### Matching a wanted formation energy among crystals of space group I-42m

The task is to find, among 11 crystals of space group I-42m, a crystal whose formation energy is -3.42 eV/atom to within 0.10 eV/atom. Each candidate is calculated in turn with MACE-MPA-0, using MACE. Before starting, we gather the volume per atom of each candidate from earlier calculations in the following table.

```
candidate   volume per atom (Å³)
Zr2HfSiO8                   11.0
GaTlCu2S4                   21.0
Cu3SbSe4                    23.6
SrCaZr2O6                   14.0
ZnAu2SnTe4                  32.8
ZnAu2SnS4                   23.2
NiPb3P4                     26.1
ZnAu2SnSe4                  27.0
ZrZnCu2Se4                  23.9
Al2CuAgTe4                  29.9
In4SbAsP2                   29.5
```

We can guide the search with a trend seen in earlier results for crystals of space group I-42m: where the volume per atom is larger, the formation energy is mostly higher as well. The calculation for GaTlCu2S4, our first candidate, yields -0.41 eV/atom. Because the value is above the target, we look for a smaller volume per atom and take Zr2HfSiO8 (11.0 Å³). Its result is -3.39 eV/atom. The search among the crystals is complete, since this one meets the target of -3.42 eV/atom.